On the biaxial strain in the (100) plane required for a specified density in Zr2TaMoC4 (C2/m)

The aim is to determine the biaxial strain in the (100) plane at which the density of Zr2TaMoC4 (C2/m) reaches 9.308 g/cm³ to within 0.040 g/cm³. The question is addressed through calculations with PET-OMat-S in UPET. Runs were possible at -3, -1.5, 0, +1.5 and +3 % only, and the discussion below is confined to these settings.

Beginning at 0 %, the first run returns 8.927 g/cm³. At -3 %, the calculation gives 9.298 g/cm³. This setting was selected because the preceding value was too low and because stretching a crystal usually lowers its density. This lies within the tolerance, and the search therefore ends after two runs.